The task is to find the biaxial strain in the (001) plane that gives CaWO4 (I4_1/a) a density of 5.84 g/cm³ within 0.02 g/cm³. Each run is a MACE-MPA-0 calculation in MACE. The set of possible settings is fixed: -3, -2, -1 and 0 %.

A first calculation at -1 % returns 5.89 g/cm³. So far the value is too high. The next setting follows from the fact that stretching a crystal usually lowers its density, which points to 0 %. Its result is 5.81 g/cm³. No available setting hits 5.84 g/cm³ within the tolerance. The target falls between -1 % and 0 %, and of these 0 % comes closest with 5.81 g/cm³. Linear interpolation between them puts the target at roughly -0.4 %.